**Tuning the share of Sc replaced by Ti to reach a chosen density in ScRu (CsCl type)**

Which share of Sc replaced by Ti brings the density of ScRu (CsCl type) to 8.38 g/cm³? We accept anything within 0.06 g/cm³. To find out, we run PBEsol in VASP 6.6.1. Nothing between the listed points is computed. The available settings are 0, 33.3, 66.7 and 100 %.

At 33.3 %, the first run gives 8.01 g/cm³. Too low. With only one point, the direction is unclear. A second run at 0 % gives 7.62 g/cm³.

A linear estimate from the last two points puts the target near 65 %. We run at 66.7 %, the closest available setting. That gives 8.39 g/cm³. This meets the target 8.38 g/cm³ within the tolerance. No more runs are needed.